# Using the biaxial strain in the (0001) plane to reach a target minimum direct gap for ZrSnO4 (P-3m1)

Here we want to know what biaxial strain in the (0001) plane brings the minimum direct gap of ZrSnO4 (P-3m1) to 3.674 eV, within a tolerance of 0.040 eV. Each step is a calculation with G0W0@PBE using VASP. As a preparation step, all crystal structures were relaxed with PBE+D3(BJ). For this question, the allowed settings are -1.5, -0.75, 0, +0.75 and +1.5 %. A run at any other setting is not possible.

At -1.5 %, the first run comes out at 4.075 eV. The first run already used a setting at the end of the range, and its value came out too high. That leaves only the settings on one side of it, so the next run uses 0 %. It gives 3.699 eV. That is within the tolerance of the target, so the search is finished.